Here the task is to pick, out of 15 sheets that contain selenium, one whose minimum direct gap is 1.605 eV, within 0.060 eV. Each candidate is run separately with PBE+D3(BJ) in VASP.

Here is the mean nearest-neighbour distance for each candidate, taken from earlier calculations:

```
candidate	form	mean nearest-neighbour distance (Å)
Sb2Te2Se	parallel, Se over a deeper Te	2.9517
ScSbTe2Se	turned 180°, Se over a deeper Te	2.8462
HfSeS	parallel, S over S	2.5817
Sb6Te6Se2S	2 layers	2.9141
W5Se4S6	single layer	2.4402
Al2TeSe	parallel, Se over Al	2.5494
GeSnSe4	3 layers	2.6117
InBiTe2Se	single layer	2.9587
Hf2SnSe3S3	2 layers	2.5902
Pt2SnSe6	single layer	2.5382
WSe2	parallel, Se over W	2.5376
BiSb3Te5Se	2 layers	3.0041
In8Te2Se5S	single layer	2.6646
PtSeS	turned 180°, S over Pt	2.4426
GaSbSe2S	parallel, Se over S	2.6255
```

To pick the next candidate, it helps that earlier results for sheets that contain selenium show the minimum direct gap mostly falling as the mean nearest-neighbour distance rises: a larger mean nearest-neighbour distance tends to mean a smaller minimum direct gap. Starting with Al2TeSe, the result is 1.771 eV. To bring the value down, GeSnSe4 is next, as its mean nearest-neighbour distance is larger (2.6117 Å). The result is 0.307 eV. Since the result is below the target, I picked HfSeS, with a smaller mean nearest-neighbour distance of 2.5817 Å, and got 1.562 eV. This crystal matches 1.605 eV within tolerance, which ends the search.